### Screening of crystals with the spinel structure by maximum zone-centre phonon frequency without LO shift

The task is to identify which of 8 crystals with the spinel structure reaches a maximum zone-centre phonon frequency without LO shift of 376.0 cm⁻¹ within 10.0 cm⁻¹. Calculations with MACE-MPA-0 in MACE 0.3.16 treat one candidate at a time. The volume per atom of the candidates, as obtained in earlier calculations, is summarised in the following table.

```
candidate	volume per atom (Å³)
Al2CoO4	9.83
Mg2SnO4	11.62
In2CdO4	14.46
FeCo2S4	14.32
ZnFe2Se4	19.15
CdAl2O4	10.79
CrIn2O4	13.68
Fe2HgS4	17.73
```

Within crystals with the spinel structure, earlier results link a larger volume per atom to a smaller value of maximum zone-centre phonon frequency without LO shift in most cases. The candidates are chosen accordingly. For CdAl2O4, the first candidate, the calculation gives 744.4 cm⁻¹. Too high a value calls for a larger volume per atom, so Fe2HgS4 (17.73 Å³) follows. It gives 367.9 cm⁻¹. With this result the search for a crystal matching 376.0 cm⁻¹ is complete.